Tuning the electron affinity of WMo3S8 (single layer) by strain along a shortest lattice vector under uniaxial stress

We search for the strain along a shortest lattice vector under uniaxial stress at which the electron affinity of WMo3S8 (single layer) reaches 4.581 eV within 0.010 eV, computing each run with r2SCAN in VASP. The setup permits runs at 0, +1.5, +3 and +4.5 %. No intermediate or further settings enter the calculation.

We begin with a run at 0 %. It gives 4.314 eV. The value from the first run is too low. That run used an extreme setting, so the search moves to the one side left open and tries +3 %. The result is 4.497 eV. Drawing a straight line through the last two results, we expect the target at about +4.4 %. The run at +4.5 %, the nearest setting, yields 4.580 eV. The result meets the target of 4.581 eV within the tolerance, so the search stops here.